## Finding the pressure that gives Ag2Se (Pn-3m) a chosen band gap

The aim here is to find the pressure that gives Ag2Se (Pn-3m) a band gap of 1.50 eV, within 0.01 eV. All runs use PBEsol+D3(BJ), in Quantum ESPRESSO. The available runs are limited to 0, 0.5, 1 and 1.5 GPa.

The first setting is 1.5 GPa. It gives 1.59 eV. Too high a result at the end of the range leaves only one direction open. The first run gave such a result. The next run therefore uses 0.5 GPa. It yields 1.53 eV. A straight line through the last two runs reaches the target at about 0.00 GPa. The nearest setting available is 0 GPa. It gives 1.51 eV. With this, the target is reached. Three runs were needed in total.